# Tuning the mean nearest-neighbour distance of HfTi3Si4 (P2_1/m) by biaxial strain in the (001) plane

The question is which biaxial strain in the (001) plane gives HfTi3Si4 (P2_1/m) a mean nearest-neighbour distance of 2.492 Å, allowing a deviation of 0.002 Å. I answer it with VASP 6.6.1, at the PBE level. Calculations can be done at -1.5, 0, +1.5 and +3 % and at no other settings.

The first run, at 0 %, gives 2.508 Å.

I next try −1.5 %, because the current value is too high and stretching a crystal usually moves its atoms apart. The run gives 2.492 Å.

This is within the tolerance, so I stop here.